For Ti4Ni3PtSi4 (Pm), we look for the biaxial strain in the (001) plane that gives a density of 6.767 g/cm³, to within 0.009 g/cm³. Each run is a CHGNet 0.3.0 calculation in the chgnet package. The choice is restricted to -2.4, -1.2, 0, +1.2 and +2.4 %, since these are the only settings at which a run can be made.

We begin at -2.4 % and obtain 6.897 g/cm³. So far the value is too high. Physics gives a clear hint here: stretching a crystal usually lowers its density. Following that hint, we move to -1.2 % and obtain 6.853 g/cm³. A straight line through the last two runs reaches the target at about +1.1 %. The nearest setting available is +1.2 %, which gives 6.765 g/cm³. The search is finished, since this value is close enough to 6.767 g/cm³. It took three runs.